Using PBEsol in Quantum ESPRESSO 7.5, we look for the biaxial strain in its plane at which WS2 (single layer) reaches an electron affinity of 3.76 eV, allowing a deviation of 0.04 eV. We cannot choose the setting freely, because runs are possible only at 0, +1.2, +2.4 and +4.8 %.

A first calculation at +2.4 % yields 4.22 eV. This value lies above the target. One run alone does not tell us in which direction to go, so we try +1.2 % next and obtain 4.01 eV. Drawing a straight line through the last two results, we expect the target near -0.2 %. We run the closest available setting, 0 %, and obtain 3.78 eV. At 0 % the result is 3.78 eV, which meets the target of 3.76 eV after three runs.